The task: find, among 14 films with (100) faces that contain phosphorus, a crystal whose ionisation energy comes within 0.1 eV of 5.9 eV. VASP 6.6.1 computes one candidate after the other with r2SCAN. Earlier calculations already give the band gap of each candidate, listed below.

<table>
<tr><th>candidate</th><th>crystal structure</th><th>film</th><th>band gap (eV)</th></tr>
<tr><td>AlGa2P3(100)</td><td>C2</td><td>17.3 Å</td><td>1.441</td></tr>
<tr><td>BiPO4(100)</td><td>Cmcm</td><td>10.5 Å</td><td>3.688</td></tr>
<tr><td>Al2AsP(100)</td><td>Pmn2_1</td><td>5.9 Å</td><td>1.519</td></tr>
<tr><td>Ga3As2P(100)</td><td>I-4m2</td><td>4.0 Å</td><td>1.889</td></tr>
<tr><td>Al2PN(100)</td><td>P-4m2</td><td>16.0 Å</td><td>1.023</td></tr>
<tr><td>Ga5As4P(100)</td><td>Imm2</td><td>6.0 Å</td><td>0.549</td></tr>
<tr><td>Ga5As2P3(100)</td><td>C2</td><td>8.7 Å</td><td>1.199</td></tr>
<tr><td>Ga5P4N(100)</td><td>Imm2</td><td>5.6 Å</td><td>0.842</td></tr>
<tr><td>In3SbAsP(100)</td><td>Imm2</td><td>8.7 Å</td><td>0.898</td></tr>
<tr><td>Al2BAsP2(100)</td><td>Imm2</td><td>7.3 Å</td><td>1.259</td></tr>
<tr><td>In5Sb3P2(100)</td><td>Imm2</td><td>6.6 Å</td><td>0.616</td></tr>
<tr><td>ThAgPO(100)</td><td>P4/nmm</td><td>7.9 Å</td><td>0.288</td></tr>
<tr><td>In5Sb2P3(100)</td><td>Imm2</td><td>4.3 Å</td><td>1.798</td></tr>
<tr><td>Ga2InAs2P(100)</td><td>Imm2</td><td>8.1 Å</td><td>1.456</td></tr>
</table>

Among films with (100) faces that contain phosphorus, a larger band gap mostly goes with a higher ionisation energy, according to earlier results. The search uses this to pick its next candidate.

First up is Ga5P4N(100), yielding 5.5 eV.

That is too low, so we pick a crystal with a larger band gap: Al2BAsP2(100), with 1.259 eV. It gives 5.8 eV.

That matches the target of 5.9 eV, and the search ends after two runs.